**A search of crystals of three elements by formation energy**

Among 11 crystals of three elements, I searched for one with a formation energy of -1.148 eV/atom, within 0.080 eV/atom. The calculations used SevenNet-l3i5 in SevenNet, one candidate per run.

The mean nearest-neighbour distance of every candidate is already known from earlier calculations. I have listed them below.

| candidate | structure | mean nearest-neighbour distance (Å) |
|---|---|---|
| YAsO4 | I4_1/amd | 1.8219 |
| Sn5TeS4 | I4/m | 2.8831 |
| Ca2CdGe | Fmmm | 3.1416 |
| Al5Ga3Au4 | P-43m | 2.6407 |
| InAgS2 | Pna2_1 | 2.5162 |
| HfSi3Se8 | C2/m | 2.4579 |
| Cu3Sn4O12 | Im-3 | 1.9386 |
| TaAlO4 | I4_1md | 1.9217 |
| HfPdSi | Pnma | 2.5793 |
| Zn2SnO3 | C2 | 2.0193 |
| Mg3AsP | Pmm2 | 2.6186 |

Earlier results tell us something about crystals of three elements. When the mean nearest-neighbour distance is larger, the formation energy is mostly higher too. I relied on that. I started with HfPdSi, which gives -0.956 eV/atom. Too high, so I picked HfSi3Se8, whose mean nearest-neighbour distance is smaller at 2.4579 Å. Its result is -0.392 eV/atom. The rule of thumb doesn't hold for HfSi3Se8. Its result moved away from the target, so mean nearest-neighbour distance is not the whole story. Since the value exceeds the target, the next candidate should have a smaller mean nearest-neighbour distance. The choice falls on Zn2SnO3 (2.0193 Å), which gives -1.223 eV/atom. That matches the target of -1.148 eV/atom. The search ends with this crystal, after three runs.